At which strain along [100] under uniaxial stress does the mean nearest-neighbour distance of SiGe2Pb (Pmm2) reach 2.5203 Å, within 0.0010 Å? I ran PET-OMAD-S calculations in UPET to find out. The runs are limited to the following settings: 0, +1.5, +3 and +4.5 %.

First run at 0 %: 2.5141 Å.

Stretching a crystal usually moves its atoms apart. Given that the value is too low, +1.5 % is the sensible next setting, and it gives 2.5209 Å. That is within the tolerance, so the search stops here.